Let's find which of 11 crystals that contain hafnium reaches a shear modulus of 130 GPa, within 3 GPa. The shear modulus of each candidate comes from PET-OMat-S in UPET 0.3.1, one at a time. Each candidate's formation energy is already known from earlier calculations, and the table shows them.

| candidate | structure | formation energy (eV/atom) |
|---|---|---|
| HfCuSn | P-62m | -0.21 |
| HfTaSi4 | F222 | -0.46 |
| HfTiNbN3 | P-3m1 | -1.51 |
| ZrHfTi2N2 | Cmmm | -1.32 |
| ZrHf2WN4 | Cmmm | -1.34 |
| Zr3Hf2N5 | Immm | -1.82 |
| ZrHf2WC4 | C2/m | -0.74 |
| HfTiNbWN4 | P2/m | -1.11 |
| HfRuN2 | P-3m1 | -0.49 |
| ZrHf2TiN4 | C2/m | -1.79 |
| ZrHfSiGe | P2_1/m | -0.80 |

For crystals that contain hafnium, the formation energy and the shear modulus have mostly moved in opposite directions in earlier results: a higher formation energy, a lower shear modulus. That tells us where to look next.

First we calculate ZrHf2TiN4. The result is 138 GPa. Too high. We go to a higher formation energy and take HfTiNbN3, whose formation energy is -1.51 eV/atom. That gives 132 GPa. This result falls within the tolerance, which makes this crystal the one being looked for.